At which biaxial strain in the (100) plane does the density of CeCu2SiGe (I4mm) reach 7.14 g/cm³, within 0.02 g/cm³? Calculations with PET-OMat-S in UPET answer this. We can compute results at -1.6, -0.8, 0, +0.8 and +1.6 %, and at no other setting.

We start at 0 %. The result is 7.21 g/cm³.

The value so far is too high. It is known that stretching a crystal usually lowers its density. The next run therefore used +0.8 % and gave 7.13 g/cm³.

The result lies within the tolerance. No further runs are needed.